**Tuning the volume per atom of LuCo3B2 (P6/mmm) through the share of Co replaced by Ru**

Using r2SCAN in VASP, we search for the share of Co replaced by Ru that gives LuCo3B2 (P6/mmm) a volume per atom of 10.859 Å³, within 0.100 Å³. At settings other than 0, 16.7, 50, 83.3 and 100 %, no runs could be done.

A first run at 0 % results in 10.409 Å³.

With the first run at the limit of the range and its value too low, only the settings on the far side were left to try. 50 % came next and gave 11.761 Å³.

From a straight line through the last two runs, the target should be reached near 17 %. The run at 16.7 %, the nearest available setting, gives 10.857 Å³.

The difference from the target is within the tolerance, and the search was complete after three runs.